The volume per atom of TaNb2VO10 (Cm) as a function of pressure

At what pressure does the volume per atom of TaNb2VO10 (Cm) reach 11.90 Å³ within 0.20 Å³? Runs with PBEsol in GPAW 26.7.0 settle this. Calculations are available only at 0, 2.5, 5 and 10 GPa, so the answer must be chosen from these settings.

The first run, at 0 GPa, gives 13.18 Å³.

The value so far is too high. Since pressure lowers the volume per atom, the next run uses 2.5 GPa, which gives 12.86 Å³.

A linear estimate from the last two results puts the target at about 10.0 GPa, so the run is made at 10 GPa, the closest setting available, and gives 11.47 Å³.

With the target bracketed by the runs at 2.5 GPa and 10 GPa, the next run at 5 GPa yields 12.50 Å³.

No available setting meets the target. The results for 5 GPa and 10 GPa, which are neighbouring settings, bracket 11.90 Å³, but neither lies within the tolerance. The closer is 10 GPa, with 11.47 Å³, and a straight line between the two results reaches 11.90 Å³ at about 7.9 GPa.